**Locating the pressure at which ZrTaNb4N6 (P3m1) reached the desired lattice parameter a**

The search concerned ZrTaNb4N6 (P3m1): at which pressure would its lattice parameter a be 3.118 Å, within 0.003 Å? It was carried out with PBE in VASP 6.6.1. Calculations could be performed at 0, 5, 10, 15 and 20 GPa, and at these settings alone.

A first run was made at 0 GPa. It gave 3.150 Å. The value obtained so far was too high. Since pressure usually shortens the lattice parameters, the next run used 5 GPa, which gave 3.132 Å. A straight line through the two most recent runs met the target at roughly 8.9 GPa. Since 10 GPa was the nearest available setting, it was taken next. It gave 3.117 Å. Since the value was within the tolerance, the search concluded, having required three runs in all.